Crystals of space group P3m1 screened for a target density

Calculations with rVV10 in VASP are used to identify which of 11 crystals of space group P3m1 has a density of 4.052 g/cm³, to within 0.090 g/cm³. They are done one candidate at a time. The table below lists the candidates together with their mean atomic mass, which is already known.

```
candidate	mean atomic mass (u)
Ga4TeSeS2	68.7
Si3SnPbC3	55.8
HfTeS	112.7
ScGaGe2S5	46.7
Pb3I5Br	148.4
Ti2VSe2S4	48.1
ScGaGe2Se5	72.8
MgPbSe2	97.4
Ti3VSe2S6	45.4
ScGaGe2Te5	99.8
SnSeS	76.6
```

For crystals of space group P3m1, earlier results indicate that a higher mean atomic mass mostly goes with a higher density, and the choice of candidates is guided by this.

The search opens with ScGaGe2Se5. Its density is 5.074 g/cm³. The value is above the target, which points to a lower mean atomic mass. Accordingly, Ti3VSe2S6 (mean atomic mass 45.4 u) is calculated and gives 3.769 g/cm³. A straight line through the last two results puts the target at a mean atomic mass of about 51.3 u. Of the remaining candidates, Ti2VSe2S4 comes nearest (48.1 u), and it gives 3.991 g/cm³. With this value the target of 4.052 g/cm³ is met within the tolerance, and this crystal is taken as the one sought.